The goal is the strain along [001] under uniaxial stress at which HfO2 (P4_2/nmc) has a volume per atom of 11.52 Å³, to within 0.01 Å³. Each run uses PBE in GPAW. Only -1, 0, +1 and +2 % are open to calculation.

The first run, at 0 %, gives 11.33 Å³. The result is too low, and stretching a crystal usually gives it more volume. So +2 % is the next setting. It yields 11.52 Å³. With 11.52 Å³, the run at +2 % meets the target of 11.52 Å³. In total, two runs were needed.